At which strain along [001] under uniaxial stress does the uniaxial stress of Na4LiBr5 (I4/mmm) reach 0.294 GPa, within 0.040 GPa? This is answered here by calculations with r2SCAN in the unnamed code. For this question, results exist at -1, -0.5, +0.5 and +1 % only.

At -0.5 %, the starting point, the result is -0.228 GPa. The value so far is too low. Since more stretching needs more tensile stress, the next setting to try is +1 %, which gives 0.411 GPa. The last two results, joined by a straight line, reach the target at about +0.73 %. Taking the nearest available setting, +0.5 %, gives 0.211 GPa. Here the target falls in a gap. The results for the neighbouring settings +0.5 % and +1 % lie on either side of 0.294 GPa, and neither is within the tolerance. The nearest is +0.5 %, which gives 0.211 GPa. A linear estimate between the two places the target at roughly +0.71 %.